I want to find the biaxial strain in the (0001) plane at which SiSn (P6_3mc) has a density of 4.66 g/cm³, to within 0.01 g/cm³. The runs use r2SCAN+D3(BJ)+SOC in the unnamed code. For reference, the settings that can be run are -1.5, -1, -0.5 and 0 %. Values in between cannot be computed directly.

The run at 0 % comes out at 4.54 g/cm³. The value so far is too low. Since stretching a crystal usually lowers its density, the next run moves to -1 %, which gives 4.61 g/cm³. A linear estimate from the last two points puts the target near -1.71 %. I run at -1.5 %, the closest setting, and get 4.65 g/cm³. The target of 4.66 g/cm³ is now met within the tolerance, so the search ends after three runs.

The table below lists all runs described above, in the order in which they were made.

\begin{tabular}{lr}
\hline
strain (\%) & density (g/cm³) \\
\hline
0 & 4.54 \\
-1 & 4.61 \\
-1.5 & 4.65 \\
\hline
\end{tabular}